# On the biaxial strain in the (001) plane required for a given mean nearest-neighbour distance of Co3Cu3Sn2 (Amm2)

At what biaxial strain in the (001) plane does the mean nearest-neighbour distance of Co3Cu3Sn2 (Amm2) reach 2.532 Å, to within 0.003 Å? This question is addressed here by calculations with SevenNet-l3i5 in SevenNet 0.13.0. The set of settings at which calculations were possible is limited to -4.5, -3, -1.5 and 0 %.

Calculated at 0 %, the value is 2.572 Å. At this stage the result is too high. It is known that stretching a crystal usually moves its atoms apart, and the search therefore moves to -3 %. This setting gives 2.532 Å. The result at -3 %, 2.532 Å, satisfies the target, so -3 % is taken as the answer.